Which of the crystals that contain oxygen reaches the wanted band gap?

This page follows a search among 11 crystals that contain oxygen for a band gap of 0.425 eV, within 0.090 eV. Each candidate gets its own PBE+D4 calculation in VASP 6.6.1. We take the structures from an earlier relaxation with PBE. The following table gives the mean atomic mass, known in advance, for each candidate.

```
candidate          mean atomic mass (u)
Ag2O3 (Fdd2)                         53
AlGaIn2O6 (P-6m2)                    42
AlSbO4 (P3_121)                      35
MgZn4CdO6 (P3m1)                     41
NaInO (P4/mmm)                       51
AlInO3 (R32)                         38
Na6IBrO2 (P4/mmm)                    38
MgCu2Si2O6 (R-3)                     28
Ga2O3 (C2/m)                         37
In2CO (P4/mmm)                       64
InAuO (P4/mmm)                      109
```

For crystals that contain oxygen, earlier results link a higher mean atomic mass to a smaller band gap in most cases, and we pick candidates accordingly. For Na6IBrO2, the first candidate, we get 1.903 eV. The result is too high. Next comes In2CO, whose mean atomic mass is higher at 64 u, and it yields 0.000 eV. From the last two points, a straight line gave about 58 u for the mean atomic mass at the target. Ag2O3, with 53 u, was nearest among those left and gave 0.363 eV. So this crystal is the one we look for, found after three runs.